At which biaxial strain in the (010) plane does the density of Sn4TeSe3 (Cmmm) equal 6.059 g/cm³, within 0.030 g/cm³? Calculations with PBEsol in VASP settle it. The search is limited to -2.4, -1.2, 0, +1.2 and +2.4 %. Runs cannot be made at any other setting.

The opening run uses 0 %. It yields 6.345 g/cm³.
So far the result is too high. Since stretching a crystal usually lowers its density, the search moves to +1.2 %. That run gives 6.205 g/cm³.
The last two runs define a straight line. It meets the target near +2.5 %. The run is made at +2.4 %, the nearest setting, and gives 6.071 g/cm³.
The target is met. The search ends here, after three runs.